Notes on strain along [111] under uniaxial stress and the target maximum zone-centre phonon frequency without LO shift of SiGe (zinc blende)

Question: at which strain along [111] under uniaxial stress does the maximum zone-centre phonon frequency without LO shift of SiGe (zinc blende) reach 419.3 cm⁻¹, within 0.7 cm⁻¹? Calculations with PBEsol in GPAW 26.7.0 are used to find out. The available settings are -2, -1, 0, +1 and +2 %, and no others can be run.

At 0 % the result is 409.6 cm⁻¹. The value is below the target. To learn the direction, −1 % is tried next and gives 414.9 cm⁻¹. A straight line through the last two runs reaches the target at about −1.8 %. The nearest available setting is −2 %, which gives 419.7 cm⁻¹. Target reached, and the search ends after three runs.